Search among crystals of space group P6/mmm for a target elastic constant C11

Among 9 crystals of space group P6/mmm, I searched for one with an elastic constant C11 within 20.00 GPa of 147.98 GPa, calculating the candidates one at a time with PBEsol in SIESTA. I start from the formation energies obtained in earlier calculations, which the table below gives for each candidate.

| candidate | formation energy (eV/atom) |
|---|---|
| YH2Cl | -1.28 |
| CdCu5 | 0.10 |
| LiHgC12 | 0.14 |
| LaH2Cl | -1.20 |
| LuH2Cl | -1.22 |
| TaB2 | -0.77 |
| Pb2Bi | 0.08 |
| LiZnC12 | 0.20 |
| ScH2Cl | -1.18 |

Among crystals of space group P6/mmm, earlier results show that those with a higher formation energy mostly have a higher elastic constant C11. I used this to guide the choice.

The first candidate is LiHgC12, and its elastic constant C11 comes out as 671.28 GPa. Too high, so I looked for a lower formation energy and took LaH2Cl (-1.20 eV/atom). The result is 100.38 GPa. A straight line through the last two results puts the target at a formation energy of about -1.09 eV/atom. Of the remaining candidates, ScH2Cl comes closest (-1.18 eV/atom), and it gives 144.11 GPa. This crystal is the one I was looking for.